We want the pressure at which TaAl2 (P6_222) has a lattice parameter a of 4.894 Å, within 0.008 Å. To find it, runs are made with MACE-MPA-0 in MACE. The choice of settings is limited to 0, 4, 8, 12 and 16 GPa, and no further values can be calculated.

At 0 GPa, the starting point, the result is 4.965 Å. The value so far is too high. Since pressure usually shortens the lattice parameters, the next setting to try is 8 GPa, which gives 4.878 Å. Between 0 GPa and 8 GPa the value passes through the target. A run at 4 GPa, within that range, gives 4.918 Å. The target of 4.894 Å lies between the results for 4 GPa and 8 GPa, which are neighbouring settings, yet neither result falls within the tolerance. The closer of the two is 8 GPa, with 4.878 Å. A straight line between the two results reaches the target at about 6.4 GPa.